**Matching a required band gap across crystals of space group P4/mmm that contain chlorine**

Among 13 crystals of space group P4/mmm that contain chlorine, the crystal with a band gap of 1.6 eV, within 0.2 eV, was searched for by calculating candidates individually with LDA in FLEUR MaX-R8.1. The geometries were taken from earlier relaxations performed with PBEsol. The following table gives the known mean atomic mass of each candidate.

| candidate | mean atomic mass (u) |
|---|---|
| Cs3KIBrCl2 | 89 |
| Y2PCl3 | 53 |
| BaSrPCl | 73 |
| Cs2GeSnCl6 | 67 |
| CsPbBrCl2 | 98 |
| Na2BrCl | 40 |
| BaSrAsCl | 84 |
| K2ClF | 33 |
| YBi2ClO4 | 76 |
| Na2ClF | 25 |
| BaSrCl4 | 61 |
| Li2ClF | 17 |
| Cs3RbIBrCl2 | 95 |

The selection relied on a trend seen in earlier results for crystals of space group P4/mmm that contain chlorine, in which a higher mean atomic mass usually accompanies a smaller band gap. The search started with Cs3RbIBrCl2, yielding 3.8 eV. To lower the value, a candidate with a higher mean atomic mass was selected. CsPbBrCl2, with 98 u, gave 1.5 eV. This crystal thus satisfies the target of 1.6 eV and concludes the search.